### NiPdSi2 (P2_1/m): adjusting biaxial strain in the (001) plane to reach a prescribed mean nearest-neighbour distance

Calculations with PBE, performed in the unnamed plane-wave code, are used to determine the biaxial strain in the (001) plane at which the mean nearest-neighbour distance of NiPdSi2 (P2_1/m) equals 2.355 Å to within 0.001 Å. Calculations are available only at the following settings: 0, +1.5, +3 and +4.5 %.

At 0 %, the initial calculation yields 2.350 Å. The result up to this point is too low. Given that stretching a crystal usually moves its atoms apart, the setting +3 % is examined next. It gives 2.358 Å. The last two results, joined by a straight line, point to about +1.9 %. Calculation at the nearest available setting, +1.5 %, returns 2.355 Å. With 2.355 Å at +1.5 %, the target of 2.355 Å is met. The search required three runs.

All runs of this study are tabulated below in the order of their execution.

| strain (%) | mean nearest-neighbour distance (Å) |
|---|---|
| 0 | 2.350 |
| 3 | 2.358 |
| 1.5 | 2.355 |